The search covers 12 crystals of space group Amm2 and stops at one whose shear modulus is 37.3 GPa, within 2.0 GPa. Calculations use PBEsol in VASP, one candidate per run.

The following table lists the mean nearest-neighbour distance for each candidate, taken from earlier calculations.

\begin{tabular}{lr}
\hline
candidate & mean nearest-neighbour distance (Å) \\
\hline
ZnCd3Te3S & 2.6253 \\
La2AlSi & 2.8565 \\
Al4SbAs3 & 2.4875 \\
Ta2Co5Ir & 2.4864 \\
Y3BiSeSO4 & 2.4027 \\
Al4As3P & 2.4172 \\
BaZr2PbO6 & 2.1645 \\
In4As3P & 2.5949 \\
Cs2PdBr3Cl & 2.7038 \\
Al2Ga2As3P & 2.4119 \\
Mg4GaInAg2S8 & 2.3993 \\
Ga4As3P & 2.4049 \\
\hline
\end{tabular}

The choice of candidate follows a trend from earlier results for crystals of space group Amm2: where the mean nearest-neighbour distance is larger, the shear modulus is mostly lower.

The first candidate is La2AlSi, with a shear modulus of 23.4 GPa.

Since the value is below the target, a crystal with a smaller mean nearest-neighbour distance is chosen next. This is Cs2PdBr3Cl, at 2.7038 Å, and it gives 6.0 GPa.

Against expectation, Cs2PdBr3Cl moves the result away from the target. Since mean nearest-neighbour distance does not account for everything, the search proceeds. Since the value is below the target, a crystal with a smaller mean nearest-neighbour distance is chosen next. This is In4As3P, at 2.5949 Å, and it gives 27.1 GPa.

The last two results define a straight line that meets the target at a mean nearest-neighbour distance of about 2.5423 Å. The nearest remaining candidate, Al4SbAs3 at 2.4875 Å, yields 36.0 GPa.

That is within the tolerance, which ends the search with this crystal.